Search among crystals that contain lead for a target minimum direct gap

Which of 12 crystals that contain lead has a minimum direct gap of 3.376 eV, within 0.100 eV? The minimum direct gap is calculated with r2SCAN in the unnamed code, one candidate at a time. Known volume per atom of the candidates, from earlier calculations:

```
candidate,structure,volume per atom (Å³)
MgTi2PbO6,Pmm2,12.9
SrZrSnPbO6,F-43m,13.9
Tl2PbO3,Cmcm,19.5
BaHf2PbO6,I4mm,14.5
NbPb2BiO6,Amm2,17.0
SrTiSnPbO6,Pmm2,13.0
PbSbS2Br,C2/m,29.1
BaSn2PbO6,Amm2,13.9
Zn2Pb2SeS3,P3m1,27.0
BaSrTiPbO6,Pmm2,14.1
ZnPbO2,P2_1/m,16.8
Pb6TeSe3S2,P2,29.7
```

Within crystals that contain lead, earlier data link a larger volume per atom with a smaller minimum direct gap in most cases. This guides the choice, and the rule is not applied beyond crystals that contain lead.

Starting with Zn2Pb2SeS3, the calculated minimum direct gap is 1.415 eV.

Too low: the search moves to a smaller volume per atom, choosing ZnPbO2 (16.8 Å³). The result is 2.269 eV.

This is too low, so a crystal with a smaller volume per atom is next: MgTi2PbO6, with 12.9 Å³. It gives 3.313 eV.

This crystal is the one sought, and the search ends after three runs.